# Searching crystals that contain platinum for a given density

Which of 12 crystals that contain platinum has a density of 11.003 g/cm³, within 0.300 g/cm³? Candidates are calculated one at a time, using MACE-MPA-0 in MACE 0.3.16. Below, each candidate appears with its known mean atomic mass.

```
candidate   structure  mean atomic mass (u)
Au3Pt           P-6m2                196.50
PdPtSiGe         P2_1                100.55
Al3NiPtRu        P4mm                 72.63
Fe2Co2NiPt       Amm2                 80.55
FeCo3Ni3Pt       Pmm2                 75.48
LaPt2SiGe      P4/nmm                125.96
Ni4Cu5Pt       P4/mmm                 74.76
Pt3SiGe          Cmcm                137.19
InAgPt6        P4/mmm                174.15
NiPtRu3Si5       P4mm                 69.74
CoPtSi4      I4_1/amd                 61.06
La2Cd3Pt3        Amm2                150.04
```

Earlier results for crystals that contain platinum show a trend. Those with a higher mean atomic mass mostly have a higher density. This guides the choice.

PdPtSiGe is calculated first. It gives 10.589 g/cm³.

The result is too low. Next is LaPt2SiGe, with a higher mean atomic mass (125.96 u). It gives 10.905 g/cm³.

This crystal fits the requirement. No further candidates are needed.